# Screening tin-doped crystals for a specified maximum gap near the Fermi level

Aim: to find which of 15 tin-doped crystals has a maximum gap near the Fermi level of 1.11 eV, within 0.10 eV. The maximum gap near the Fermi level is calculated with PBEsol in VASP, one candidate at a time.

Values of distance to the site's neighbours from earlier calculations are given for all candidates in the table below.

```
candidate	crystal structure	defect	mean distance to neighbours (Å)
InP	zinc blende	Sn-doped, cell of 32 atoms	2.5871
CaLiSb	P4/nmm	Sn-doped, +1% biaxial strain in the (001) plane, cell of 24 atoms	3.0598
LaPtSb	half-Heusler	Sn-doped, cell of 24 atoms	2.9088
Al3GaB2N6	Cm	Sn-doped, cell of 36 atoms	2.0963
MgZn5O6	Cm	Sn-doped, cell of 36 atoms	2.2366
ScAl2N3	Immm	Sn-doped, cell of 30 atoms	2.1679
InAlN2	I-42d	Sn-doped, +1.2% biaxial strain in the (001) plane, cell of 32 atoms	2.1358
ScBiO3	R3c	Sn-doped, cell of 30 atoms	2.0955
LiBeAs	P4/nmm	Sn-doped, cell of 24 atoms	2.4950
Al3Sb2As	P3m1	Sn-doped, cell of 24 atoms	2.7635
BP	Imm2	Sn-doped, −1.2% biaxial strain in the (110) plane, cell of 32 atoms	2.1661
Al4Ga2As5P	Cm	Sn-doped, cell of 36 atoms	2.5841
SiO2	P6_322	Sn-doped, cell of 36 atoms	1.9215
Ti3PbO7	P2_1/m	Sn-doped, cell of 44 atoms	2.3951
Al3In3SbAs3P2	P31m	Sn-doped, cell of 36 atoms	2.6972
```

Earlier work on tin-doped crystals shows that a larger distance to the site's neighbours is mostly found together with a smaller maximum gap near the Fermi level, and this is used to direct the search.

Sn-doped ScAl2N3 is calculated first, giving a maximum gap near the Fermi level of 1.50 eV.

Above target. Next: Sn-doped MgZn5O6, larger distance to the site's neighbours (2.2366 Å). Result: 1.17 eV.

This crystal meets the target of 1.11 eV, which concludes the search after two runs.